In this example we wanted to know at which pressure the minimum direct gap of SrSnO3 (cubic perovskite) reached 1.85 eV, within 0.03 eV. We answered this with LDA calculations in PySCF 2.15.1. The structures used here came from an earlier relaxation with r2SCAN. We could only run calculations at 0, 2.5, 5 and 10 GPa, so we limited the search to these settings.

As a starting point we chose 0 GPa. The result was 1.66 eV. We had started at one end of the range, and the result there was already too low. Because no setting lay further out on that side, the search could only continue in the other direction. The next run used 5 GPa and returned 2.02 eV. From the last two points, a straight line gave about 2.6 GPa for the target. The nearest available setting was 2.5 GPa. It gave 1.84 eV. The value lay within the tolerance, and the search was complete after three runs.